# Finding the right shear strain between [001] and [100] for the mean nearest-neighbour distance of GeO2 (rutile)

For GeO2 (rutile), we want a mean nearest-neighbour distance of 1.886 Å (within 0.001 Å) and ask which shear strain between [001] and [100] gives it. Calculations with AM05 in SIESTA 5.4.2 were used to find out. The runs were limited to 0, +1.8, +3.6 and +5.4 %, so no other settings were available to us.

We started at 0 % and got 1.903 Å. The value from the first run, at the extreme setting, was too high. With only one direction left to go, we moved on to +1.8 %. This run gave 1.894 Å. Following a straight line through the two latest points, the target should be at roughly +3.4 %. At +3.6 %, the closest setting available, we get 1.885 Å. We stopped here, since this result is within the tolerance. In total the search took three runs.

All of the runs described so far are summarised in the table below, in the order in which they were made.

| strain (%) | mean nearest-neighbour distance (Å) |
|---|---|
| 0 | 1.903 |
| 1.8 | 1.894 |
| 3.6 | 1.885 |